### Finding a crystal of a chosen electron affinity among films with (0001) faces that contain oxygen

Sought: which of 12 films with (0001) faces that contain oxygen has an electron affinity of 3.356 eV, within 0.100 eV. The electron affinity is calculated with PBEsol in Quantum ESPRESSO 7.5, one candidate at a time. Known band gap of the candidates, from previous calculations:

| candidate | crystal structure | film | band gap (eV) |
|---|---|---|---|
| Al2O3(0001) | P3_121 | 5.5 Å | 3.5 |
| Cu3AuO2(0001) | R-3m | 5.8 Å | 0.4 |
| ScInO3(0001) | R-3 | 9.6 Å | 3.0 |
| Sc2O3(0001) | – | 7 Å, O at the surface | 4.8 |
| MgTi2GeO6(0001) | – | 9 Å, Ge at the surface | 2.5 |
| La2O3(0001) | P-3m1 | 12.1 Å | 4.0 |
| Si5S2O8(0001) | – | 9 Å, S at the surface | 2.9 |
| Ti3Zn2O8(0001) | R-3m | 4.7 Å | 2.6 |
| MgTiO3(0001) | – | 9 Å, Mg at the surface | 3.7 |
| In2O3(0001) | – | 10 Å, In at the surface | 1.4 |
| InCu3O2(0001) | R-3m | 13.1 Å | 0.2 |
| Si7S2O12(0001) | – | 13 Å, S at the surface | 3.0 |

The choice was guided by earlier results for films with (0001) faces that contain oxygen: where the band gap is larger, the electron affinity is mostly smaller. The first candidate is Si5S2O8(0001), with an electron affinity of 4.247 eV. Above target, so the next candidate has a larger band gap: La2O3(0001) at 4.0 eV, giving 1.525 eV. From a straight line through the two latest results, a band gap of about 3.3 eV is expected to meet the target. Al2O3(0001), with 3.5 eV, is nearest among the remaining ones. Result: 3.392 eV. This crystal is the one sought, and the search ends.